Worked exercise: setting the volume per atom of PbZrO3 (cubic perovskite) through the pressure

The exercise asked at which pressure the volume per atom of PbZrO3 (cubic perovskite) reached 14.168 Å³, within 0.030 Å³. Calculations with PET-OMat-S in UPET 0.3.1 were used to answer it. The available settings were 0, 2, 4, 6 and 8 GPa, and no calculations were made between or beyond them.

At 0 GPa, the first calculation gave 14.677 Å³.

At this stage the value was too high. It is known that pressure lowers the volume per atom. The search therefore continued with 2 GPa, and the result was 14.495 Å³.

Drawing a straight line through the last two results, we estimated the target at about 5.6 GPa. We ran at 6 GPa, the nearest available setting, and obtained 14.164 Å³.

With the result inside the tolerance around the target of 14.168 Å³, the search finished after three runs.